# Determination of the pressure required for a target change in volume per atom in CuSiO3 (Pmn2_1)

For CuSiO3 (Pmn2_1), the pressure required to bring the change in volume per atom to -2.7 %, within 0.2 %, was established by a series of PBE+D3(BJ) calculations with VASP 6.6.1. The available settings are restricted to 0.5, 1, 1.5 and 2 GPa.

The first calculation, performed at 0.5 GPa, yielded -1.5 %.
The first run sat at the edge of the available settings and exceeded the target. The search therefore moved inward to 1.5 GPa, where the result was -4.2 %.
A linear estimate from the previous two runs suggests 0.94 GPa. Accordingly, 1 GPa was chosen as the nearest available setting, yielding -2.8 %.
The target of -2.7 % is thus met within the tolerance, and the search was concluded after three runs.